Which of the crystals of space group Cm has the wanted band gap

Target: a band gap of 4.0 eV, within 0.2 eV. Candidates: 11 crystals of space group Cm. Each is calculated in turn with HSE06, using VASP 6.6.1. Before these calculations, each structure was relaxed with r2SCAN. The table lists the known mean atomic mass of each candidate.

```
candidate      mean atomic mass (u)
AlGa3Sb2P2                    67.70
Sn2Pb4Te4SeS                 140.64
ZnCd2Hg3Te3S3                114.25
GeSb2Te2S2                    90.78
Au4AsP5                      101.77
Al5Ga3Sb3As5                  67.75
MgTiO3                        24.03
NbVO5                         31.98
Cd6TeSeS4                     84.11
Sc2SiGeO7                     27.51
Ge3Sb2Te3SeS2                 89.75
```

For crystals of space group Cm, a higher mean atomic mass has mostly gone with a smaller band gap in earlier results, and the choice follows this.

NbVO5 is calculated first and gives 3.1 eV.

To raise the result, the next crystal has a lower mean atomic mass: MgTiO3, 24.03 u, giving 4.1 eV.

With this result the target 4.0 eV is met, and this crystal is the answer.